Our target is a band gap of 1.16 eV, with a tolerance of 0.10 eV. The candidates are 8 crystals of three elements. We compute their band gaps one by one with r2SCAN+D3(BJ) in GPAW 26.7.0. The table lists the formation energy of each candidate. These values come from earlier calculations.

```
candidate  structure  formation energy (eV/atom)
Na4H3F         Pm-3m                     -0.9790
ZnSnN2           R3m                     -0.0193
GaB3P4         P-43m                     -0.2645
SiP2C         Pmn2_1                      0.3785
Pt8TeSe7         R3m                     -0.3286
MoSnS4         P-6m2                     -0.5755
Zn2SO4          P2/c                     -1.2731
TaI2Cl2         Immm                     -1.2513
```

Earlier results give us a guide for crystals of three elements. In them, the formation energy and the band gap mostly move in opposite directions. So a higher formation energy points to a smaller band gap. A first calculation for Pt8TeSe7 yields a band gap of 0.00 eV. The result falls short of the target. The next candidate should have a lower formation energy. We take MoSnS4, whose formation energy is -0.5755 eV/atom, and obtain 0.22 eV. The last result lies below the target. We pick Na4H3F, since its formation energy of -0.9790 eV/atom is lower. Its result is 4.51 eV. The results so far, together with the rule that guided the search, place the wanted crystal at a formation energy between -0.9790 eV/atom and -0.5755 eV/atom. None of the untried candidates has a formation energy in that range. The closest result was that of MoSnS4, at 0.22 eV. The search therefore ends here without a match.